**Data on crystals of the Cu3Au type: selection by volume per atom**

Sought: a crystal among 15 crystals of the Cu3Au type whose volume per atom is 23.90 Å³, within 0.80 Å³. The volume per atom is obtained with r2SCAN+SOC in the unnamed plane-wave code, for one candidate at a time.

The following table gives the known mean atomic mass of each candidate.

| candidate | mean atomic mass (u) |
|---|---|
| Ag3Pd | 107.5 |
| Ti3Sn | 65.6 |
| LuIn3 | 129.9 |
| Ag3Pt | 129.7 |
| LaIn3 | 120.8 |
| HfRh3 | 121.8 |
| NbRh3 | 100.4 |
| La3In | 132.9 |
| La3Pb | 156.0 |
| Cu3Au | 96.9 |
| LaPd3 | 114.5 |
| Zn3Al | 55.8 |
| Cu3Pt | 96.4 |
| TiPd3 | 91.8 |
| ZrIr3 | 167.0 |

A trend known from earlier results for crystals of the Cu3Au type was used: a higher mean atomic mass mostly goes with a larger volume per atom.

1. First, TiPd3 is calculated, giving a volume per atom of 14.75 Å³.
2. Since the value is too low, a candidate with a higher mean atomic mass is chosen. La3In (132.9 u) gives 32.68 Å³.
3. A straight line through the last two results puts the target at a mean atomic mass of about 112.8 u. Of the remaining candidates, LaPd3 comes closest with 114.5 u, and it gives 18.54 Å³.
4. The straight line through the two latest results indicates a mean atomic mass of about 121.5 u. Among those left, HfRh3, at 121.8 u, is nearest. It yields 15.00 Å³.
5. With HfRh3, the search moves away from the target, contrary to the rule of thumb. The mean atomic mass is therefore not decisive on its own. The search is continued. With the result too low, LuIn3 is taken next, as its mean atomic mass of 129.9 u is higher. It gives 23.66 Å³.

The target 23.90 Å³ is thereby met, so this crystal was taken as the one looked for.